The question was which of 10 elemental crystals had a Young's modulus of 45.1 GPa, within 7.0 GPa. We calculated the Young's modulus one candidate at a time, with PET-OMat-S in UPET. Earlier work had computed the mean nearest-neighbour distance for all candidates. The values follow.

<table>
<tr><th>candidate</th><th>structure</th><th>mean nearest-neighbour distance (Å)</th></tr>
<tr><td>Mg</td><td>C2/m</td><td>3.17</td></tr>
<tr><td>Sn</td><td>I4/mmm</td><td>3.33</td></tr>
<tr><td>Ge</td><td>diamond</td><td>2.50</td></tr>
<tr><td>Pt</td><td>fcc</td><td>2.81</td></tr>
<tr><td>Re</td><td>fcc</td><td>2.77</td></tr>
<tr><td>Tl</td><td>bcc</td><td>3.44</td></tr>
<tr><td>Sb</td><td>R-3m</td><td>2.95</td></tr>
<tr><td>Si</td><td>C2/m</td><td>2.35</td></tr>
<tr><td>Si</td><td>diamond</td><td>2.37</td></tr>
<tr><td>Fe</td><td>bcc</td><td>2.45</td></tr>
</table>

Among elemental crystals, a larger mean nearest-neighbour distance had mostly gone with a lower Young's modulus in earlier results. We used this to choose.

We started with Si (diamond). It gave 145.4 GPa. Above the target. A crystal with a larger mean nearest-neighbour distance was needed. We took Re (2.77 Å), which gave 411.1 GPa. This time the rule of thumb failed. Re was further from the target. So mean nearest-neighbour distance was not all that counted, and we continued. Because the result lies above the target, the choice falls on a crystal with a larger mean nearest-neighbour distance, namely Sn (3.33 Å). The calculated value is 21.0 GPa. From the last two results, a straight line pointed to a mean nearest-neighbour distance near 3.30 Å. We took Mg, whose mean nearest-neighbour distance was 3.17 Å. It gave 44.2 GPa. This was the crystal we were looking for. The search stopped.